The aim here is to find the strain along [001] under uniaxial stress that gives Si2GeO6 (C222) a volume per atom of 14.941 Å³ within 0.005 Å³. All calculations were done with rigid-ion Morse in LAMMPS. Only -2, -1, 0, +1 and +2 % can be used as settings.

A first run at 0 % results in 14.889 Å³.
The value so far is too low. Since stretching a crystal usually gives it more volume, I moved to +2 %, which gave 14.938 Å³.
That is close enough to the target of 14.941 Å³, and no further runs were needed.